## Which strain along [100] under uniaxial stress gives HfSiC2 (P-4m2) the wanted density

Question: for which strain along [100] under uniaxial stress is the density of HfSiC2 (P-4m2) equal to 7.442 g/cm³, within 0.006 g/cm³? I settle it with calculations at the PBEsol level in GPAW. For the calculations, I am limited to -3, -2, -1 and 0 %.

I start at 0 %, which gives 7.365 g/cm³. So far the value is too low. From physics, stretching a crystal usually lowers its density. I therefore continue with −2 %, and the result is 7.446 g/cm³.

That is close enough to the target of 7.442 g/cm³, and I stop. I estimate by interpolation between the runs that exactly 7.442 g/cm³ corresponds to about −1.90 %.